Locating a desired density among crystals of four elements

This search covered 10 crystals of four elements and sought a density of 8.561 g/cm³, within 0.200 g/cm³. Each candidate was calculated individually with PBEsol+U using SIESTA 5.4.2. The following table contains the mean atomic mass of all candidates, which was known in advance.

```
candidate   structure  mean atomic mass (u)
TiSnPb2O6         R3m                  67.7
Ba2SrHf3O9       Cmmm                  69.4
TiGeN2O            Cc                  32.9
BaCaTi2O6      P4/mmm                  36.9
Sr2NiMoO6        I4/m                  42.6
ScInCu2O4        C2/m                  43.9
TiSnPb2O6        Imm2                  67.7
RbKMnF4          I4mm                  36.5
Ca2TiSnO6          R3                  34.3
TiAl2PbO6       I-42m                  40.5
```

Earlier results for crystals of four elements showed that those with a higher mean atomic mass mostly had a higher density. This trend guided the choice of candidates.

We began with Sr2NiMoO6, which gave 5.832 g/cm³. As the result was too low, TiSnPb2O6 (R3m) followed, with a higher mean atomic mass of 67.7 u. It gave 8.549 g/cm³. The search among crystals ended here, as this candidate matched the target within the tolerance.